### Searching among crystals of space group I4/mmm for a target formation energy

Which of 9 crystals of space group I4/mmm has a formation energy of -2.07 eV/atom, within 0.07 eV/atom? To find out, the formation energy was calculated for one candidate after another with LDA in SIESTA.

For each of the candidates, the mean nearest-neighbour distance is known from previous calculations. These values are given below.

| candidate | mean nearest-neighbour distance (Å) |
|---|---|
| NaBrF | 2.2644 |
| Ti2In | 2.8231 |
| BaRh2B2 | 2.3456 |
| Cs2FeCl4 | 2.7024 |
| BaMnSb2 | 2.9714 |
| V3Pd2 | 2.5314 |
| Ti2Ag | 2.7728 |
| Ca2In2O5 | 2.1869 |
| CoSi2 | 2.3123 |

The choice of candidates was guided by earlier results for crystals of space group I4/mmm, in which a larger mean nearest-neighbour distance is mostly accompanied by a higher formation energy.

1. The search started with BaRh2B2, giving a formation energy of -0.54 eV/atom.
2. As this is too high, a crystal with a smaller mean nearest-neighbour distance was needed, and Ca2In2O5, at 2.1869 Å, gives -2.05 eV/atom.

The result is within the tolerance of the target, which means this is the crystal being looked for. The search took two runs.